Search for AlGa5Se6 (single layer): at what share of Ga replaced by In is the band gap equal to 1.554 eV, within 0.020 eV? Each run is a PBE calculation in GPAW 26.7.0 with local orbitals. Runs are available only at 0, 20, 60, 80 and 100 %.

Starting at 0 % gives 1.908 eV.

First run: extreme setting, value too high. Remaining settings lie on one side. Run at 20 % gives 1.783 eV.

A straight line through the two latest runs meets the target at about 57 %. At 60 %, the nearest setting, the run gives 1.712 eV.

That step was too small. The next run goes further, to 80 %. It gives 1.650 eV.

The last step moved toward the target but stopped short. A run further on, at 100 %, gives 1.564 eV.

That is close enough to 1.554 eV. Search done after five runs.